## Matching a required formation energy within crystals of space group Amm2

We calculate the formation energy of 8 crystals of space group Amm2 one by one with PBE+D3(BJ) in the unnamed plane-wave code until one lands within 0.060 eV/atom of -1.041 eV/atom. We already know the mean nearest-neighbour distance of each candidate from earlier calculations, listed here.

```
candidate  mean nearest-neighbour distance (Å)
AlB5As6                                  1.979
InB5P6                                   1.897
La2I3Cl3                                 3.025
AlB5P6                                   1.883
InB5P3N3                                 1.643
B5SbP6                                   1.904
Au2IF                                    2.489
BaZrTe6                                  3.085
```

The choice draws on earlier results for crystals of space group Amm2: where the mean nearest-neighbour distance is larger, the formation energy is mostly lower.

1. Starting with InB5P3N3, we obtain 0.161 eV/atom.
2. To bring the value down, we pick a crystal with a larger mean nearest-neighbour distance, Au2IF at 2.489 Å. It gives -0.333 eV/atom.
3. Too high. The next choice is La2I3Cl3, with a larger mean nearest-neighbour distance of 3.025 Å, and it returns -2.204 eV/atom.

The search ends without a match. The results so far and the search rule put the wanted crystal at a mean nearest-neighbour distance between 2.489 Å and 3.025 Å, but no untried candidate falls in that range. The closest result belongs to Au2IF, at -0.333 eV/atom.